Screening sheets that contain titanium for a target net spin moment per atom

Using PBE+D3(BJ) in the unnamed code, we calculate the net spin moment per atom of 8 sheets that contain titanium one by one until we find a net spin moment per atom of 0.093 μB within 0.006 μB. Earlier calculations give the mean nearest-neighbour distance of each candidate, as listed in the table below.

\begin{tabular}{lrr}
\hline
candidate & form & mean nearest-neighbour distance (Å) \\
\hline
TiBr3 & single layer & 2.5732 \\
NaTiWO4 & 2 layers & 2.0697 \\
TiVSnS6 & 2 layers & 2.4013 \\
TiCrI6 & 2 layers & 2.7405 \\
TiCl3 & 3 layers & 2.4120 \\
TiVTe4 & single layer & 2.7196 \\
MgTiP2S6 & 2 layers & 2.1580 \\
Ti2Br3Cl3 & 2 layers & 2.4763 \\
\hline
\end{tabular}

Earlier results for sheets that contain titanium show that those with a larger mean nearest-neighbour distance mostly have a larger net spin moment per atom. We use this to decide which candidate to try next.

1. For TiCrI6, the first crystal we calculate, the net spin moment per atom is 0.500 μB.
2. The value exceeds the target. Next is NaTiWO4, with a smaller mean nearest-neighbour distance, namely 2.0697 Å. The calculation gives 0.095 μB.

This is the crystal that meets the target of 0.093 μB, so the search is complete.